The question was at which pressure the volume per atom of Sb2CO5 (Imm2) comes to 12.83 Å³, within 0.03 Å³. We answered it with PBE+D3(BJ) calculations in VASP. Only the settings 0, 1.5, 3 and 4.5 GPa can be computed.

At 0 GPa, the first calculation gave 13.04 Å³. So far the result is too high. It is known that pressure lowers the volume per atom. The search therefore moves to 3 GPa. There the value is 12.61 Å³. The last two runs define a straight line that meets the target at roughly 1.5 GPa. The nearest setting we could use was 1.5 GPa, and it gave 12.81 Å³. This lies within the tolerance of the target value. No further runs are needed.

The following table summarizes every run in the sequence in which it was carried out.

<table>
<tr><th>pressure (GPa)</th><th>volume per atom (Å³)</th></tr>
<tr><td>0</td><td>13.04</td></tr>
<tr><td>3</td><td>12.61</td></tr>
<tr><td>1.5</td><td>12.81</td></tr>
</table>